Which of 11 crystals that contain magnesium has an effective hole mass of 0.35 mₑ, within 0.08 mₑ, is determined by calculating the effective hole mass of one candidate at a time with LDA in GPAW 26.7.0. Before these calculations, all structures were relaxed with PBEsol.

The minimum direct gap of each candidate is known from earlier calculations and is listed below.

```json
[
  {"candidate": "RbMg4ScAs4 (P2/m)", "minimum direct gap (eV)": 0.50},
  {"candidate": "MgAg2SiS4 (I-4)", "minimum direct gap (eV)": 1.79},
  {"candidate": "MgZnSe2 (Cm)", "minimum direct gap (eV)": 1.64},
  {"candidate": "MgSe (rock salt)", "minimum direct gap (eV)": 2.38},
  {"candidate": "Mg2Zn2Te3Se (Pm)", "minimum direct gap (eV)": 0.65},
  {"candidate": "Mg3Te2S (I-4m2)", "minimum direct gap (eV)": 1.94},
  {"candidate": "Mg4CI4 (I4/mmm)", "minimum direct gap (eV)": 0.60},
  {"candidate": "MgCdSn2O6 (R3)", "minimum direct gap (eV)": 1.79},
  {"candidate": "BaMg2Bi2 (P-3m1)", "minimum direct gap (eV)": 0.56},
  {"candidate": "MgCdTe2 (P-4m2)", "minimum direct gap (eV)": 1.27},
  {"candidate": "Mg2SiGeO6 (R3)", "minimum direct gap (eV)": 4.78}
]
```

The selection relies on a trend seen in earlier results for crystals that contain magnesium: a larger minimum direct gap mostly accompanies a larger effective hole mass.

Starting with BaMg2Bi2, the calculated effective hole mass is 0.11 mₑ. As the result lies below the target, Mg2Zn2Te3Se is chosen next for its larger minimum direct gap of 0.65 eV. It yields 0.26 mₑ. With the value too low, the next choice is MgZnSe2, whose minimum direct gap of 1.64 eV is larger. The calculation gives 0.35 mₑ. The value is within the tolerance of the target, so this is the crystal that was looked for, and three runs were needed.